To find the biaxial strain in the (110) plane at which the density of KMgF3 (cubic perovskite) comes to 3.038 g/cm³ within 0.004 g/cm³, we ran PBE calculations in VASP 6.6.1. Only the settings -1, -0.5, 0, +0.5 and +1 % were available for the runs.

Starting at 0 %, we obtained 3.019 g/cm³. Because stretching a crystal usually lowers its density and the last result was too low, the next setting followed directly: −0.5 %. Its run gave 3.040 g/cm³. It lay within the tolerance, and the search stopped there. Interpolated between the runs, exactly 3.038 g/cm³ would be reached at about −0.452 %.